Adjusting biaxial strain in the (001) plane to reach a target mean nearest-neighbour distance in TaNb2C3 (Immm)

At which biaxial strain in the (001) plane does the mean nearest-neighbour distance of TaNb2C3 (Immm) come to 2.205 Å, to within 0.003 Å? This question is addressed through LDA calculations carried out in the unnamed code. It should be noted that results can be obtained only at -2, -1, 0, +1 and +2 %.

The initial run was made at -1 % and produced 2.189 Å.

The value obtained so far is too low. Since stretching a crystal usually moves its atoms apart, the next run was made at 0 %, which gives 2.204 Å.

The tolerance is met, and the search is accordingly closed.